At which strain along [010] under uniaxial stress does the density of DyTaO4 (P2/c) come to 9.33 g/cm³, within 0.01 g/cm³? The search answers this with PBEsol calculations in VASP. Calculations are available only at -3, -2, -1 and 0 %.

The search starts at 0 %. The result is 9.24 g/cm³. A result that is too low calls for a change of setting. The change is chosen because stretching a crystal usually lowers its density. -1 % is taken next. It yields 9.29 g/cm³. The last two runs define a straight line. It meets the target at about -1.8 %. The next run is at -2 %, the nearest available setting, and gives 9.34 g/cm³. This is within the tolerance. The search ends here.